Target: a minimum optical phonon frequency of 266 cm⁻¹ for SrSiO3 (cubic perovskite), within 2 cm⁻¹. To get there, the pressure is changed and each run is calculated in Quantum ESPRESSO 7.5 with PBEsol. Runs can be done only at 0, 5, 10 and 15 GPa.

The first setting tried is 0 GPa, which gives 243 cm⁻¹.

With the first run at the end of the range and the result too low, the search can only go one way. 10 GPa comes next and gives 265 cm⁻¹. Close enough to 266 cm⁻¹. Stopped after two runs.